The volume per atom of LiGaSeS (I2_12_12_1) was to be brought to 21.349 Å³, within 0.020 Å³, by choosing the biaxial strain in the (001) plane. Each run used PBEsol in the unnamed code. Runs were possible only at -1.5, -0.75, 0, +0.75 and +1.5 %.

The first run, at −0.75 %, gave 21.134 Å³. It is known that stretching a crystal usually gives it more volume. Because the current value was too low, +0.75 % was chosen next. It gave 21.361 Å³. That met the target of 21.349 Å³ within the tolerance, which closed the search.